**A screen of films with (100) faces for a chosen ionisation energy**

Among 11 films with (100) faces, the workflow searches for one with an ionisation energy of 6.24 eV within 0.10 eV. The ionisation energy is obtained from r2SCAN calculations in the unnamed code, one candidate at a time. The table below lists the band gap of each candidate, taken from earlier calculations.

```
candidate        crystal structure    film  band gap (eV)
Sr2TiSnO6(100)                I4/m   8.5 Å          2.994
Al2CuAsSe2(100)              I-4m2   7.9 Å          0.154
Zn2CdTe3(100)                I-4m2   6.6 Å          1.877
ThAgPO(100)                 P4/nmm   7.9 Å          0.302
TiO2(100)                     Pbcn   6.8 Å          2.973
LaTaSiGeO8(100)              I-4m2  10.4 Å          3.038
ZrO2(100)                 P4_2/nmc   7.2 Å          4.010
Cu2SiS3(100)                Cmc2_1  10.8 Å          1.846
ThSeO(100)                  P4/nmm   8.0 Å          2.164
GaAlAs2(100)                Pmn2_1  12.2 Å          1.304
Mg4Zn3O7(100)                 C2/m   9.5 Å          2.148
```

The choice of candidates is guided by earlier results for films with (100) faces: there, a larger band gap mostly comes with a higher ionisation energy.

Starting with Al2CuAsSe2(100), the calculated ionisation energy is 4.41 eV.

The result is below the target. The search therefore moves to a crystal with a larger band gap, Cu2SiS3(100) (1.846 eV), which gives 5.27 eV.

The last two results, joined by a straight line, meet the target at a band gap of about 3.754 eV. Of the remaining crystals, ZrO2(100) (4.010 eV) is closest. It gives 6.18 eV.

With this result inside the tolerance, the crystal is identified, and the workflow stops after three runs.